Question: at which share of Zn replaced by Mg does the formation energy of Zn8TeSeS6 (Cm) reach −0.9058 eV/atom, within 0.0500 eV/atom? Calculations with PBEsol in VASP 6.6.1 answer it. Settings are limited to 0, 25, 62.5, 87.5 and 100 %.

At 87.5 %, the first run gives −1.2070 eV/atom. Too low. One run gives no direction, so the second is at 62.5 %, giving −1.0663 eV/atom. The linear estimate from the last two runs is about 34 %, so the next run is at 25 %, the nearest setting: −0.8193 eV/atom. The search ends without a match. Of 25 % and 62.5 %, whose results enclose the target −0.9058 eV/atom, 25 % is closer with −0.8193 eV/atom, but still outside tolerance. A linear estimate places the target at about 38 %.